For AlIn2AsP2 (P3m1), the pressure that brings the mean nearest-neighbour distance to 2.4561 Å within 0.0020 Å was sought through calculations with PBE+D4 in CP2K. Results can be obtained at 0, 0.5, 1 and 2 GPa, and at no other settings.

The search was begun at 1 GPa, where 2.4600 Å was obtained. The result up to this point was too high. This, together with the fact that pressure usually brings the atoms closer together, led to 2 GPa being calculated next, and 2.4495 Å was obtained. The search ended without a suitable setting. The target of 2.4561 Å lies between the results for the neighbouring settings 1 GPa and 2 GPa, but neither is within the tolerance. The closer of the two is 1 GPa, with 2.4600 Å, and a straight line between the two results reaches the target at about 1.37 GPa.